How to find the biaxial strain in the (110) plane that gives AlP (zinc blende) a wanted volume per atom

Our question is simple to state: what biaxial strain in the (110) plane brings the volume per atom of AlP (zinc blende) to 20.78 Å³, to within 0.03 Å³? Calculations with WC in ABINIT will tell us. Runs are available at -1, -0.5, 0, +0.5 and +1 % and at no other settings.

A first calculation at 0 % yields 20.51 Å³. Our current value is too low. Because stretching a crystal usually gives it more volume, the next run uses +0.5 %, and the result is 20.65 Å³. The straight line through our last two points crosses the target near +0.96 %. Running at +1 %, the closest setting, gives 20.79 Å³. That is within the tolerance, and no further runs are needed.